The target is a transverse speed of sound of 2.72 km/s for TiOs (CsCl type), with a tolerance of 0.02 km/s. Runs with PET-OMAD-S in UPET 0.3.1 are made at different values of the share of Ti replaced by Zr until it is met. No settings other than 0, 33.3, 66.7 and 100 % can be run.

At 0 %, the first calculation gives 2.94 km/s. The opening run, at an outermost setting, returned a value above the target. All remaining candidates lie on one side of it. The search continues with 66.7 %, which gives 2.66 km/s. The target lies between the results at 0 % and 66.7 %. The next run is therefore at 33.3 %, between the two. It gives 2.75 km/s. The neighbouring settings 33.3 % and 66.7 % bracket the target of 2.72 km/s. Neither result lies within the tolerance. The closer of the two is 33.3 %, with 2.75 km/s. A straight line between the two results reaches the target at about 44 %.